Finding the biaxial strain in its plane that gives GeSe (single layer) a target electron affinity

For GeSe (single layer), find the biaxial strain in its plane that gives an electron affinity of 3.519 eV, within 0.010 eV. Method PBEsol+SOC, program GPAW. Structures were relaxed beforehand with PBEsol. Only 0, +0.75, +1.5 and +3 % are available as settings.

Run 1, at +0.75 %, gives 3.484 eV. The result is too low. To find the direction, a run at +1.5 % follows: 3.542 eV. Between +0.75 % and +1.5 % the result crosses the target of 3.519 eV, but both miss the tolerance, and there is no setting between them. Best result: 3.542 eV, for +1.5 %. A straight line between the two reaches the target near +1.20 %.